This entry records a search among 11 crystals that contain zinc for one with a minimum optical phonon frequency of 38.6 cm⁻¹, to within 2.0 cm⁻¹. Candidates are calculated one after another using PET-OMat-S in UPET. From previous calculations, the following values of the bulk modulus are known for the candidates.

| candidate | bulk modulus (GPa) |
|---|---|
| Mg6Zn2CN (P4/mmm) | 68.17 |
| Zn5Ni4Pt (C2/m) | 151.91 |
| Zn2Hg6Te6SeS (R3m) | 37.16 |
| Ta6ZnNi (Pm-3) | 178.72 |
| HfMnZn (Ama2) | 133.25 |
| Zn2Be2Te2SeS (P3m1) | 54.69 |
| Zn2TeS (R3m) | 50.77 |
| Li2Zn4NiPt (R-3m) | 95.45 |
| Zn2AuPdGe2 (R3m) | 88.57 |
| ZnCd2Te2Se (I-4m2) | 39.43 |
| ZnAu3 (Cu3Au type) | 125.48 |

Among crystals that contain zinc, a higher bulk modulus has in earlier results mostly gone with a higher minimum optical phonon frequency, and the selection is made accordingly.

Starting with Li2Zn4NiPt, the result was 73.4 cm⁻¹. Too high. Following the rule of thumb, Zn2Hg6Te6SeS was chosen next for its lower bulk modulus of 37.16 GPa, and it gave 12.4 cm⁻¹. The straight line through the two latest results met the target at a bulk modulus of about 62.20 GPa, and Mg6Zn2CN, at 68.17 GPa, was the nearest candidate left. It gave 97.8 cm⁻¹. A linear estimate from the last two results placed the target at a bulk modulus of about 46.67 GPa. The nearest candidate left was Zn2TeS (50.77 GPa), which gave 45.3 cm⁻¹. As the value is too high, the search moved to a lower bulk modulus, choosing ZnCd2Te2Se (39.43 GPa). The calculation gave 39.3 cm⁻¹. This identifies the crystal in question, and no further candidates were examined.